### Tuning the lattice parameter a of GaAlP2 (P-4m2) through the share of P replaced by As

For GaAlP2 (P-4m2), the aim is a lattice parameter a of 3.897 Å, within 0.008 Å, and the quantity to be varied is the share of P replaced by As. The calculations were carried out at the PBEsol level in VASP. Calculations are, however, available only at 0, 25, 50, 75 and 100 %, so the answer must be drawn from these settings alone.

At 75 %, the calculation yields 3.973 Å. The result lies above the target, but one run cannot indicate the direction to move. A second run at 25 % gives 3.896 Å. The search ends at 25 %, which gives 3.896 Å and thus meets the target of 3.897 Å. It required two runs. By interpolation, the setting that gives precisely 3.897 Å is about 25.6 %.